The effective electron mass of 9 crystals that contain antimony is calculated one by one with PBEsol (SIESTA) until one reaches 0.7 mₑ within 0.1 mₑ. Before the runs, all structures had been relaxed with r2SCAN. Known values of minimum direct gap from previous calculations, per candidate:

```
candidate            minimum direct gap (eV)
Mg2Ge2Sb3P (C2)                         0.48
Zr2Pb4Sb2O13 (Imm2)                     2.01
K2TaSbO6 (P4/mmm)                       1.26
BiSbO3 (R-3)                            2.35
NbIn2SbO8 (Cm)                          1.86
Mg2BiSb3O12 (Cmm2)                      0.38
Mg2Sb3AsO12 (Cmm2)                      0.91
LaSc2SbO6 (R32)                         1.09
NbAl2SbO8 (Cm)                          3.02
```

For crystals that contain antimony, earlier results give a trend: where the minimum direct gap is larger, the effective electron mass is mostly larger. The choice of candidates follows this.

1. The first candidate, K2TaSbO6, gives 0.2 mₑ.
2. Below target, so larger minimum direct gap next: NbAl2SbO8, minimum direct gap 3.02 eV, gives 0.6 mₑ.

This is the crystal sought. Search closed.